At which thickness of a film with (100) faces does the minimum direct gap of SnO2 (rutile) come to 2.019 eV, within 0.020 eV? The question was answered with PBEsol calculations carried out in GPAW. Runs are available at 4.8, 7.2, 9.5 and 11.9 Å and at no other settings, which means the setting in question can only be one of these.

Starting at 11.9 Å, the calculation gives 1.538 eV. With the first run placed at an extreme setting and its result too low, the remaining choices all lay on one side of it. The search therefore continued with 7.2 Å, and the result there was 1.819 eV. Continuing in the same direction, the next run at 4.8 Å gives 2.006 eV. This lies within the tolerance, so the search ends here after three runs.